### ZnBeGe2N4 (I-4): reaching a target minimum direct gap by varying the pressure

This search concerns ZnBeGe2N4 (I-4). We want its minimum direct gap to come to 2.642 eV, within 0.006 eV, by choosing the pressure. Each setting is calculated with PBEsol in GPAW. Structure relaxation was done separately, with r2SCAN. The runs are limited to 0, 1.5, 3 and 4.5 GPa.

The first setting tried is 0 GPa. It yields 2.516 eV. The first run was made at an extreme setting. Its result was too low. That leaves only the settings on one side. The next choice is 3 GPa, which gives 2.602 eV.

A straight line through the last two runs reaches the target at about 4.4 GPa. The nearest available setting is 4.5 GPa. It gives 2.643 eV. The tolerance is met. The search took three runs in total.